The target is a density of states near the Fermi level of 0.353 states/eV per atom, within 0.030 states/eV per atom, among 17 crystals that contain tungsten. Calculations with PBE in FLEUR were done for one candidate at a time. The crystal structures had already been relaxed with LDA before these calculations were done. The table below gives the mean atomic mass of every candidate, which was known beforehand.

```
candidate	mean atomic mass (u)
NbWSi4 (C2/m)	65
TaCuRh3W (R3m)	123
CrWB2 (Amm2)	64
TaCo3CuW (R3m)	101
IrWO4 (Cmmm)	73
Ta2WN3 (P-6)	98
WO2 (rutile)	72
ZrWSiN (R3m)	79
TaNbWMo3 (Cmm2)	124
HfWO4 (I-4m2)	71
W4N3 (I4/mmm)	111
TiWSi4 (C2/m)	57
WSiO4 (Cmmm)	46
TaCuIr3W (R3m)	167
TaW (Cmmm)	182
NbWB2 (Amm2)	75
WMo4 (I4/m)	114
```

Among crystals that contain tungsten, previous results show that the density of states near the Fermi level is mostly higher where the mean atomic mass is higher, so the choice was guided by the mean atomic mass.

1. First, IrWO4 was calculated, and the result is 0.261 states/eV per atom.
2. The result falls short of the target, so ZrWSiN was chosen for its higher mean atomic mass (79 u). It gives 0.605 states/eV per atom.
3. Since the result is too high, I moved to NbWB2, whose mean atomic mass is lower at 75 u, and this gives 0.363 states/eV per atom.

The result is within the tolerance of the target, which means this is the crystal being looked for. The search took three runs.